The aim is to find the biaxial strain in the (100) plane at which the mean nearest-neighbour distance of Si5Ge3C4 (Pm) reaches 1.926 Å, within 0.001 Å. Calculations with PBE in VASP answer this. Only the settings -1.6, -0.8, 0, +0.8 and +1.6 % were available for the runs.

The first run, at 0 %, gives 1.938 Å. The result so far is too high. It is known that stretching a crystal usually moves its atoms apart. The next run therefore uses -0.8 %. It gives 1.932 Å. A linear estimate from the last two points puts the target near -1.60 %. We run at -1.6 %, the closest setting available. The result is 1.926 Å. The result is within the tolerance. No further runs are needed.